I wanted to find, among 12 crystals that contain lithium, one with a mean nearest-neighbour distance of 2.727 Å give or take 0.030 Å. Each candidate was calculated in turn with MACE-MPA-0 in MACE 0.3.16.

The table below gives the known mean atomic mass of each candidate.

```
candidate   structure  mean atomic mass (u)
Li2SnPbO4       P-6m2                    50
LiAuTe4          P2/c                   119
Li3AuB4C4        P2/m                    26
Li3Ag3SbAs       P3m1                    68
Li2YScS4         C2/m                    34
LiCrAsBr         P3m1                    53
Li2Al2Se3S         Pm                    42
Li3GaO3           R32                    20
LiGaC        P6_3/mmc                    30
Li2PbO3        Cmc2_1                    45
NaLiTaNbS6         R3                    50
LiCoO2           R-3m                    24
```

I chose the next candidate using a trend from earlier results: for crystals that contain lithium, a higher mean atomic mass mostly means a larger mean nearest-neighbour distance. The first candidate is LiGaC, and its mean nearest-neighbour distance comes out as 2.217 Å. To bring the value up, Li3Ag3SbAs is chosen for its higher mean atomic mass (68 u). Result: 2.673 Å. The value is too low, so LiAuTe4 is tried next for its higher mean atomic mass of 119 u. It gives 2.735 Å. That matches 2.727 Å, so this is the crystal I was after, found in three runs.